Picking a crystal with a set Debye temperature from crystals of four elements

Among 10 crystals of four elements, which one reaches a Debye temperature of 180.40 K, within 20.00 K? Candidates are calculated one by one with PET-OMAD-S in UPET. From earlier calculations, the volume per atom of each candidate is already known:

\begin{tabular}{lrr}
\hline
candidate & structure & volume per atom (Å³) \\
\hline
Al3In3PN5 & P3m1 & 14.0 \\
Li4AlAgSn2 & C2/m & 19.0 \\
TiTaSi2Ge2 & C2 & 14.8 \\
CdAg2GeTe4 & I-42m & 31.4 \\
Na2MoSiO6 & R-3 & 9.9 \\
Ga3InSb3P & R3m & 27.6 \\
HfTi2Mo3N6 & P3m1 & 10.0 \\
Al3GaAg4S8 & C2 & 20.7 \\
GaIn2AsN2 & Imm2 & 17.5 \\
Zn3Be2Te3Se2 & R3m & 23.4 \\
\hline
\end{tabular}

To pick the next candidate, it helps that earlier results for crystals of four elements show the Debye temperature mostly falling as the volume per atom rises: a larger volume per atom tends to mean a lower Debye temperature.

First up is Al3GaAg4S8, which gives 261.87 K. Since the result is above the target, I picked Zn3Be2Te3Se2, with a larger volume per atom of 23.4 Å³, and got 268.26 K. Against expectation, Zn3Be2Te3Se2 lands further from the target, which shows that volume per atom isn't the only factor. With the last result too high, Ga3InSb3P follows (volume per atom 27.6 Å³, which is larger), and it gives 238.61 K. To bring the value down, CdAg2GeTe4 is next, as its volume per atom is larger (31.4 Å³). The result is 170.16 K. Close enough: this is the crystal that was wanted.